Among 8 crystals of the Cu3Au type that contain cobalt, one with an elastic constant C11 of 201.7 GPa, within 3.0 GPa, was sought. The elastic constant C11 was calculated for one candidate at a time with VASP at the PBE level. The formation energy of each candidate is known from earlier calculations and is listed below.

| candidate | formation energy (eV/atom) |
|---|---|
| AlCo3 | -0.179 |
| Co3Pd | 0.066 |
| Co3Ru | 0.163 |
| FeCo3 | 0.013 |
| CoPd3 | 0.051 |
| Co3Ag | 0.352 |
| Al3Co | -0.216 |
| Co3Rh | 0.053 |

Earlier results for crystals of the Cu3Au type that contain cobalt show that those with a higher formation energy mostly have a higher elastic constant C11. This is used to guide the choice of candidates. For Co3Rh, calculated first, the result was 269.2 GPa. A result above the target was obtained, so Al3Co was selected, having a lower formation energy of -0.216 eV/atom. The calculation gave 200.3 GPa. This crystal is therefore the one that was sought, and the search is ended.